A crystal with a set transverse speed of sound, chosen from crystals that contain tin

One candidate at a time, PET-OMAD-S calculations in UPET give the transverse speed of sound of 11 crystals that contain tin, with the aim of reaching 2.7 km/s within 0.1 km/s. Each candidate's mean atomic mass is known beforehand and is shown in the following table.

\begin{tabular}{lr}
\hline
candidate & mean atomic mass (u) \\
\hline
GeSn2Pb4C (P3m1) & 143.9 \\
Nb5Sn3 (I4/mcm) & 102.6 \\
Si10GeSn (Cm) & 39.3 \\
LuZnSn (half-Heusler) & 119.7 \\
Si9Ge2Sn (Cm) & 43.1 \\
HgSnAsN (P3m1) & 102.1 \\
Si4Ge3Sn (Pm-3m) & 56.1 \\
Si4SnC5 (R3m) & 29.1 \\
AlSn2N (P6\_3/mmc) & 69.6 \\
SiSn7 (P3m1) & 107.4 \\
AgAuSn (I4/mmm) & 141.2 \\
\hline
\end{tabular}

Since earlier results for crystals that contain tin show that those with a higher mean atomic mass mostly have a lower transverse speed of sound, the mean atomic mass of each candidate offered a guide to where its transverse speed of sound would lie.

AlSn2N is calculated first. Its transverse speed of sound is 1.9 km/s.

With the value too low, a candidate with a lower mean atomic mass follows. Si9Ge2Sn, whose mean atomic mass is 43.1 u, gives 3.6 km/s.

According to a straight line through the last two results, a mean atomic mass of about 57.1 u should meet the target. The closest of the remaining crystals is Si4Ge3Sn, with 56.1 u, which gives 2.6 km/s.

This crystal is the one that was looked for, and the search ends after three runs.